Using PBEsol in GPAW, I calculated the electron affinity for one candidate at a time, to find which of 15 films with (001) faces that contain sulfur reaches 4.4 eV within 0.1 eV. For each candidate, the band gap has been calculated previously and is given in the following table.

| candidate | crystal structure | film | band gap (eV) |
|---|---|---|---|
| Si5S2O8(001) | – | 9 Å, S at the surface | 3.13 |
| MgZnS2(001) | – | 10 Å, Zn at the surface | 0.38 |
| CaS(001) | rock salt | 11.3 Å | 2.33 |
| Cu2S(001) | – | 8 Å, Cu at the surface | 0.94 |
| Sr3Cd2S5(001) | – | 15 Å, Cd at the surface | 0.43 |
| PbS(001) | rock salt | 11.8 Å | 1.13 |
| ZrS2(001) | P2_1/c | 12.4 Å | 0.97 |
| Na3PS4(001) | I-43m | 17.3 Å | 2.30 |
| PbSO3(001) | Pnma | 6.8 Å | 3.41 |
| TaCuS3(001) | Pnma | 17.5 Å | 0.32 |
| HfSO(001) | P2_13 | 8.5 Å | 2.10 |
| PtSnS(001) | P2_13 | 6.1 Å | 0.82 |
| Pb3SeS2(001) | Immm | 12.7 Å | 0.85 |
| SrS(001) | rock salt | 17.9 Å | 2.33 |
| Na2S(001) | Pnma | 12.5 Å | 1.93 |

Earlier results for films with (001) faces that contain sulfur show that those with a larger band gap mostly have a smaller electron affinity. I used this to guide the choice of candidates.

1. Starting with CaS(001), I obtained an electron affinity of 2.5 eV.
2. That is too low, so I took a crystal with a smaller band gap next: PtSnS(001), with a band gap of 0.82 eV. It gave 4.6 eV.
3. From a linear estimate through the last two results, a band gap of about 0.96 eV would be needed. The nearest candidate left was ZrS2(001), at 0.97 eV, giving 4.5 eV.

This is the crystal I was looking for, so the search ends here.